At which biaxial strain in the (100) plane does the minimum direct gap of Si2GeN4 (P2_1/m) come to 3.487 eV, within 0.010 eV? Calculations with PBE in Quantum ESPRESSO 7.5 answer the question. For this question, the data set offers runs at -0.5, 0, +0.5 and +1 % and nowhere else.

Starting at 0 %, the calculation gives 3.640 eV. The result exceeds the target. To learn which way to move, we add a run at +1 % and get 3.491 eV. The result is close enough to the target, and no further run is needed.